## A crystal with a target work function among films that contain titanium

To find which of 11 films that contain titanium comes within 0.07 eV of a work function of 3.59 eV, I ran PBEsol in VASP for one candidate at a time.

For each candidate, the mean nearest-neighbour distance is known from previous calculations:

\begin{tabular}{lrrr}
\hline
candidate & crystal structure & film & mean nearest-neighbour distance (Å) \\
\hline
TiMo5(100) & P2/m & 8.2 Å & 2.56 \\
TiW2(11-20) & CdI2 type & 8.9 Å & 2.63 \\
Ti2CoPtSi2(010) & P2\_1/m & 3.7 Å & 2.33 \\
Ti4CN(100) & I-4m2 & 6.2 Å & 2.03 \\
TiVCN(110) & P4/mmm & 8.3 Å & 2.00 \\
Ti3O2(10-11) & R-3c & 6.3 Å & 1.98 \\
TiAl2(001) & Cmcm & 3.8 Å & 2.69 \\
Ti2NbN3(001) & I4/mmm & 12.8 Å & 2.07 \\
Ti4Al2CN(10-10) & P-3m1 & 13.0 Å & 2.23 \\
TiCoCu(001) & – & 9 Å, Co at the surface & 2.35 \\
TiNiGe(100) & Pnma & 12.3 Å & 2.37 \\
\hline
\end{tabular}

For films that contain titanium, earlier results show a larger work function mostly in those with a larger mean nearest-neighbour distance. The search follows this.

The first candidate is Ti4Al2CN(10-10), with a work function of 3.80 eV. Since the value is too high, the next choice is Ti4CN(100), whose mean nearest-neighbour distance is smaller at 2.03 Å. The result is 3.56 eV. This crystal is the one being sought, so the search ends after two runs.